Choosing among crystals of space group P-31m by elastic constant C33

Exercise: which of 8 crystals of space group P-31m has an elastic constant C33 of 152 GPa, within 2 GPa? The elastic constant C33 is calculated with PBEsol in Quantum ESPRESSO, one candidate at a time. From earlier calculations, each candidate has a known volume per atom. The table gives them.

```
candidate	volume per atom (Å³)
HgAs2O6	11.7
BaSb2O6	15.9
CaSb2O6	13.5
SnSb2O6	14.3
PbAs2O6	12.7
GeSb2O6	13.2
SrSb2O6	14.6
PbSb2O6	14.7
```

Among crystals of space group P-31m, a larger volume per atom mostly goes with a lower elastic constant C33. This is known from earlier results, and it guides our choice. First we calculate SrSb2O6. This gives 101 GPa. Too low. We move to a smaller volume per atom and choose PbAs2O6 (12.7 Å³). This gives 144 GPa. The result lies below the target. So we turn to HgAs2O6, which has a smaller volume per atom of 11.7 Å³. Its value is 152 GPa. This is the crystal sought. We found it after three runs.